We looked for a crystal among 11 crystals with the wurtzite structure whose lattice parameter c is 4.1920 Å, with a tolerance of 0.0900 Å. Each candidate was calculated in turn with RPBE in Quantum ESPRESSO 7.5.

Here is the mean atomic mass of each candidate, which is known before the search starts.

<table>
<tr><th>candidate</th><th>mean atomic mass (u)</th></tr>
<tr><td>ZnSe</td><td>72.18</td></tr>
<tr><td>WP</td><td>107.41</td></tr>
<tr><td>CdSe</td><td>95.69</td></tr>
<tr><td>GaN</td><td>41.87</td></tr>
<tr><td>WN</td><td>98.92</td></tr>
<tr><td>BN</td><td>12.41</td></tr>
<tr><td>WC</td><td>97.93</td></tr>
<tr><td>MnSe</td><td>66.95</td></tr>
<tr><td>ZnO</td><td>40.69</td></tr>
<tr><td>AlN</td><td>20.49</td></tr>
<tr><td>InN</td><td>64.41</td></tr>
</table>

To pick candidates, we used a trend from earlier results for crystals with the wurtzite structure. There, a higher mean atomic mass mostly comes with a larger lattice parameter c. We started with WN, which gives 6.4743 Å. Since this is too high, the next candidate should have a lower mean atomic mass. We chose ZnO (40.69 u) and got 5.3554 Å. This is higher than we want, so we went to BN, whose mean atomic mass of 12.41 u is lower. We get 4.2333 Å. This matches 4.1920 Å within the tolerance, so the search is over.